Calculations with r2SCAN in GPAW are used to find which of 11 crystals that contain nitrogen reaches a band gap of 1.231 eV, within 0.200 eV. We go through the candidates one by one. The crystal structures were relaxed beforehand with PBE, a different method from the one used for these values.

Each candidate comes with a known mean atomic mass, as listed here.

```json
[
  {"candidate": "Ga2AsN", "structure": "P3m1", "mean atomic mass (u)": 57},
  {"candidate": "In2PN", "structure": "P3m1", "mean atomic mass (u)": 69},
  {"candidate": "Mn3GaN", "structure": "Pm-3m", "mean atomic mass (u)": 50},
  {"candidate": "Al3GaP2N2", "structure": "Pm", "mean atomic mass (u)": 30},
  {"candidate": "AlN", "structure": "wurtzite", "mean atomic mass (u)": 20},
  {"candidate": "GaInN2", "structure": "R-3m", "mean atomic mass (u)": 53},
  {"candidate": "Si2N2O", "structure": "Cmc2_1", "mean atomic mass (u)": 20},
  {"candidate": "ScAlIn2N4", "structure": "P3m1", "mean atomic mass (u)": 45},
  {"candidate": "Al4AsN3", "structure": "Pmm2", "mean atomic mass (u)": 28},
  {"candidate": "Ga2PN", "structure": "R3m", "mean atomic mass (u)": 46},
  {"candidate": "Li7Au2N3", "structure": "R-3m", "mean atomic mass (u)": 40}
]
```

We can make use of earlier results for crystals that contain nitrogen. In those, the mean atomic mass and the band gap mostly move in opposite directions, so a higher mean atomic mass points to a smaller band gap.

We begin with Ga2PN. Its band gap comes out as 0.000 eV. We are below the target, so the next crystal should have a lower mean atomic mass. Li7Au2N3 fits, with 40 u, and gives 0.496 eV. A linear estimate from the last two results points to a mean atomic mass of about 31 u. Among the remaining crystals, Al3GaP2N2 is closest at 30 u, and it yields 1.086 eV. The result lies within the tolerance, so we have found the crystal we wanted after three runs.